The question: at which biaxial strain in the (10-10) plane does the in-plane stress of YScInN3 (P3m1) reach 4.9 GPa, within 0.5 GPa? We answer it with PET-OMat-S calculations in UPET 0.3.1. Runs are possible only at -1.6, -0.8, +0.8 and +1.6 %.

We start at -1.6 %. The result is -5.7 GPa. So far the value is too low. Physics helps here: more stretching needs more tensile stress. The next run therefore uses -0.8 % and gives -2.7 GPa. Draw a straight line through the last two points. It hits the target near +1.23 %. The next run is at +1.6 % and gives 4.8 GPa. The result lies within the tolerance, so the search is over.

The table sums up the runs. The rows follow the order of calculation.

```
strain (%)  in-plane stress (GPa)
-1.6                         -5.7
-0.8                         -2.7
1.6                           4.8
```